Screening crystals that contain oxygen for a target minimum direct gap

The aim is to find which of 8 crystals that contain oxygen has a minimum direct gap of 3.52 eV, within 0.10 eV. The minimum direct gap is calculated with r2SCAN+rVV10 in the unnamed plane-wave code, one candidate at a time. The crystal structures used here had been relaxed beforehand with PBE+D3(BJ). The following table lists the candidates together with their known mean atomic mass.

```
candidate         mean atomic mass (u)
Zn3Pb5O8 (P4mm)                     85
CrMoO6 (Pm)                         30
Sn2PbO3 (P2_1/m)                    82
TiBiO3 (R-3)                        61
Bi2SeO5 (Aem2)                      72
AlBiO3 (R-3)                        57
As2O3 (P2_1/c)                      40
MgSn5O6 (Cm)                        59
```

Earlier results for crystals that contain oxygen show that those with a higher mean atomic mass mostly have a smaller minimum direct gap. This trend guides the choice of the next candidate.

1. The first calculation, for Bi2SeO5, yields a minimum direct gap of 3.26 eV.
2. As the result falls short of the target, we turn to a crystal with a lower mean atomic mass, namely TiBiO3 (61 u), which yields 1.10 eV.
3. Against the rule of thumb, TiBiO3 gave a value further from the target. The mean atomic mass alone does not decide the outcome, and the search goes on. Since the last result is too low, As2O3 is chosen next for its lower mean atomic mass of 40 u. The calculation gives 4.27 eV.
4. As the result exceeds the target, we turn to a crystal with a higher mean atomic mass, namely AlBiO3 (57 u), which yields 3.59 eV.

This is the crystal the search was looking for, so no further candidates need to be checked.